The biaxial strain in its plane at which NbTeSe (single layer) reaches a given mean nearest-neighbour distance

The runs below search for the biaxial strain in its plane that gives NbTeSe (single layer) a mean nearest-neighbour distance of 2.674 Å, allowing 0.001 Å either way. They were done with MACE-MPA-0 in MACE. Calculations exist at -2, -1, 0, +1 and +2 %. Settings in between were not run.

At 0 %, the first calculation gives 2.686 Å. So far the value is too high. It is known that stretching a crystal usually moves its atoms apart. This points to -1 % as the next setting, and the run there gives 2.680 Å. A straight line through the last two runs reaches the target at about -2.0 %. The nearest available setting is -2 %, which gives 2.674 Å. This is within the tolerance, and the search ends after three runs.